Find the share of Y replaced by Sc that brings the entropy at 298 K of YPtSb (half-Heusler) to 35.01 J/(K·mol of atoms) within 0.20 J/(K·mol of atoms). Calculations use PET-OMAD-S in UPET. The available settings are 0, 25, 50, 75 and 100 %. Runs cannot be performed anywhere else.

Run 1 at 75 %: 36.11 J/(K·mol of atoms). The result is too high. To find the direction a second run is needed: at 50 % it gives 36.98 J/(K·mol of atoms). Reversing direction, at 100 % the result is 35.15 J/(K·mol of atoms). That lies within the tolerance, and the search is complete after three runs.